**Tuning the lattice parameter a of ZnS (zinc blende) by share of Zn replaced by Co**

The task in this entry is to find the share of Zn replaced by Co at which the lattice parameter a of ZnS (zinc blende) comes to 5.418 Å, with a tolerance of 0.001 Å. I use HSE06 in the unnamed code. The available settings are limited to 0, 6.25, 12.5 and 25 %. No other settings can be run.

The first run, at 25 %, gives 5.415 Å.

I began at an extreme setting, and the value came out too low. That leaves the settings on a single side, and of these I take 6.25 % next. The result is 5.422 Å.

A linear estimate from the last two runs puts the target near 17.0 %. I run at 12.5 %, the closest available setting, and get 5.420 Å.

The target of 5.418 Å lies between the results for 12.5 % and 25 %, which are neighbouring settings, but neither result is within the tolerance. The closest is 12.5 %, with 5.420 Å. A straight line between the two results reaches the target at about 17.5 %.